We sought the strain along [001] under uniaxial stress at which the mean nearest-neighbour distance of Fe (bcc) reaches 2.404 Å, within 0.001 Å, using PBEsol calculations in VASP 6.6.1. Runs can be carried out only at -3.6, -2.4, -1.2 and 0 %, with no intermediate settings.

Starting at -2.4 %, we obtain 2.408 Å.

So far the value is too high. It is known that stretching a crystal usually moves its atoms apart, and the search therefore continues with -3.6 %, for which we obtain 2.405 Å. This agrees with the target of 2.404 Å within the tolerance, and the search therefore ends here.